This search seeks the biaxial strain in the (0001) plane for which the density of SnSe2 (CdI2 type) equals 5.693 g/cm³ within 0.009 g/cm³. All runs are r2SCAN+rVV10 calculations in VASP 6.6.1. Only the settings -1, 0, +1 and +2 % are available for calculation.

At 0 %, the first run yields 5.803 g/cm³. The last result was too high. The relevant physical fact is that stretching a crystal usually lowers its density. Accordingly, +2 % was chosen next. This run gave 5.688 g/cm³. This is within the tolerance. The search is complete.